In this part I wanted to find out at which pressure the density of CoBiSO2 (Pmm2) reaches 7.466 g/cm³, within 0.030 g/cm³. To answer this I ran calculations with optB88-vdW in SIESTA 5.4.2. My calculations are limited to the settings 0, 1.5, 3 and 4.5 GPa.

I started at 0 GPa and got 7.245 g/cm³. Because pressure raises the density, and my value was too low, I tried 3 GPa next and obtained 7.689 g/cm³. A straight line through the last two runs reaches the target at about 1.5 GPa. The nearest setting I could use was 1.5 GPa, and it gave 7.463 g/cm³. Since this lies within the tolerance, I took it as the final result and stopped.